Which of 11 crystals of space group R3m had a Young's modulus of 37 GPa, within 8 GPa? To find out, we calculated the Young's modulus of one candidate at a time, using SevenNet-l3i5 in SevenNet 0.13.0.

The following table shows the mean nearest-neighbour distance for each candidate, taken from earlier calculations.

| candidate | mean nearest-neighbour distance (Å) |
|---|---|
| Zn7Se5S2 | 2.4328 |
| Hf7NbC4 | 2.2319 |
| Nb2Co7WMo3 | 2.4819 |
| SiC | 1.8952 |
| GaInFeO4 | 2.0227 |
| B4SbAs5 | 2.1488 |
| GaCdBiTe | 2.7816 |
| Sc2ZnO4 | 2.0332 |
| B5SbAs4 | 2.0923 |
| Bi3Sb5 | 2.9789 |
| Zn5Hg2SeS6 | 2.4019 |

Among crystals of space group R3m, a larger mean nearest-neighbour distance had mostly gone together with a lower Young's modulus in earlier results. This pattern helped us decide which candidate to try.

We began with Nb2Co7WMo3 and obtained a Young's modulus of 233 GPa. Since the value was too high, the next candidate needed a larger mean nearest-neighbour distance. We took Bi3Sb5 (2.9789 Å), which gave 35 GPa. That was close enough, and we had found the crystal we were after.